Which of 13 films that contain indium has a surface energy of 1.301 J/m², within 0.050 J/m²? Candidates are calculated one at a time with PBEsol in SIESTA. Known mean nearest-neighbour distances of the candidates, taken from earlier calculations:

```
candidate,crystal structure,film,mean nearest-neighbour distance (Å)
LiInO2(11-20),R-3m,9.5 Å,2.0750
InAlSb2(11-20),R3m,6.7 Å,2.7197
Al2In(10-10),CdI2 type,10.6 Å,2.8379
Ti2InN3(10-10),P-3m1,10.6 Å,1.9923
Li2InNi(110),F-43m,10.8 Å,2.5817
GaInBiAs(11-20),P3m1,4.3 Å,2.5539
In2SbP(11-20),R3m,8.9 Å,2.6248
LiIn2Ru(110),Heusler,11.4 Å,2.7534
In2Pt(111),antifluorite,14.9 Å,2.7643
In2O3(0001),R-3c,12.3 Å,2.1082
InAlN2(10-10),R-3m,5.4 Å,1.9685
InCuSeS(11-20),P3m1,6.0 Å,2.3895
CaIn2P2(11-20),P6_3/mmc,8.0 Å,2.5848
```

Within films that contain indium, earlier results mostly pair a larger mean nearest-neighbour distance with a lower surface energy. The selection follows this.

1. For In2SbP(11-20), the first candidate, the calculated surface energy is 0.475 J/m².
2. Since this falls short, a candidate with a smaller mean nearest-neighbour distance is chosen: In2O3(0001) (2.1082 Å), which returns 1.269 J/m².

Found it. This crystal meets the tolerance after two runs.